The question considered here is the biaxial strain in the (001) plane at which Si (diamond) attains a density of 2.261 g/cm³, with a tolerance of 0.004 g/cm³. Calculations with SevenNet-0, carried out in SevenNet 0.13.0, are used to answer it. Calculations are available only at -1.2, 0, +1.2 and +2.4 %.

A first calculation at 0 % yields 2.288 g/cm³.

The value obtained so far is too high. Since stretching a crystal usually lowers its density, the next setting is +1.2 %, which gives 2.258 g/cm³.

This result, 2.258 g/cm³ at +1.2 %, lies within the tolerance, and the search is concluded after two runs.